**Screening crystals that contain zirconium for a target Young's modulus**

Among 10 crystals that contain zirconium, which one has a Young's modulus of 46.27 GPa? The tolerance is 7.00 GPa. Candidates are calculated one after another with CHGNet 0.3.0 in the chgnet package.

Earlier calculations provide one volume per atom per candidate. The table lists these values.

```
candidate,volume per atom (Å³)
ZrTiCoNiO6 (R3),11.14
ZrAu2 (I4/mmm),19.37
KZr2BiO6 (P4/mmm),14.51
ZrTi2NbO8 (C2/m),11.78
ZrFe2PbO6 (R3),12.61
ZrGeO4 (Pmn2_1),11.50
MgZr3 (Cu3Au type),22.56
ZrWSi2O8 (Pm),10.30
ZrSO (P2_13),16.05
ZrHfGeO6 (P3m1),10.60
```

The choice of candidates follows a trend seen in earlier results for crystals that contain zirconium. In these, a larger volume per atom usually comes with a lower Young's modulus. Candidate one is KZr2BiO6. Its calculated Young's modulus is 148.13 GPa. This is too high. A crystal with a larger volume per atom is next: MgZr3, with 22.56 Å³. It gives 22.28 GPa. The target is higher than this result. A candidate with a smaller volume per atom is therefore chosen. ZrAu2, at 19.37 Å³, gives 28.00 GPa. The result falls short of the target. So we choose ZrSO, whose volume per atom is smaller at 16.05 Å³. Its result is 41.46 GPa. This crystal meets the requirement. The search ends after four runs.